We search 9 crystals of two elements for a minimum direct gap of 3.023 eV, within 0.200 eV, calculating one candidate at a time with TPSS in Quantum ESPRESSO 7.5. Before these calculations, the structures were relaxed with PBE, which is not the method used for the values themselves.

The table below gives the mean atomic mass of each candidate, which is already known.

| candidate | mean atomic mass (u) |
|---|---|
| Cu2O (Pn-3m) | 47.70 |
| NaF (rock salt) | 20.99 |
| BaO (P6_3/mmc) | 76.66 |
| ZrO2 (P4_2/nmc) | 41.07 |
| TiO2 (P4_2/mnm) | 26.62 |
| TiO2 (Fd-3m) | 26.62 |
| SiO2 (P6_222) | 20.03 |
| Si3N4 (P31c) | 20.04 |
| SrH2 (Pnma) | 29.88 |

Since earlier results for crystals of two elements show that a higher mean atomic mass mostly comes with a smaller minimum direct gap, we choose the next candidate with this in mind.

The search starts with Si3N4, for which the result is 4.891 eV.

The value is too high. A higher mean atomic mass should help, so we take ZrO2, whose mean atomic mass is 41.07 u, and obtain 4.332 eV.

That is too high, so the next candidate should have a higher mean atomic mass: Cu2O, with 47.70 u, which gives 0.444 eV.

After three runs, the search stops without finding the crystal it was meant to find. The rule behind the search and the values obtained so far place the wanted mean atomic mass between 41.07 u and 47.70 u, but no remaining candidate has a mean atomic mass in that range. Of the crystals computed, ZrO2 came closest, with 4.332 eV.